# Setting the phonon-limited electron mobility at 300 K along the stress of Sc2AlN3 (I4/mmm): a search over strain along [001] under uniaxial stress

Search over strain along [001] under uniaxial stress for Sc2AlN3 (I4/mmm). Goal: phonon-limited electron mobility at 300 K along the stress 67.3 cm²/(V s) ± 2.0 cm²/(V s). Each run uses PBEsol in Quantum ESPRESSO 7.5. Mobilities combine HSE06 bands (VASP) with GGA electron–phonon couplings (Quantum ESPRESSO). Runs are available only at 0, +1.5, +3 and +4.5 %.

The first run, at 0 %, gives 75.2 cm²/(V s). Run one sat at the edge of the available settings and came out too high. With one side left to search, +3 % is next. Result: 55.9 cm²/(V s). From a straight line through the two latest results, the target is expected near +1.2 %. At +1.5 %, the nearest setting available, the result is 67.0 cm²/(V s). The result lies within tolerance. Total: three runs.